The question considered here is the strain along [010] under uniaxial stress at which Ba2Bi2Se3O2 (C2/m) attains a minimum direct gap of 1.32 eV, with a tolerance of 0.01 eV. Calculations with PBE, carried out in CP2K, are used to answer it. The crystal structures had been relaxed with PBEsol beforehand. Calculations are available only at -1.5, -0.75, 0, +0.75 and +1.5 %.

The search begins at 0 %, where the result is 1.36 eV. This is above the target. As a single run does not show which direction to take, a second run is made at −0.75 %. It gives 1.39 eV. A straight line through the last two runs reaches the target at about +1.00 %. The nearest available setting lies at +0.75 %, where the result is 1.32 eV. The result meets the target of 1.32 eV within the tolerance, so the search stops after three runs.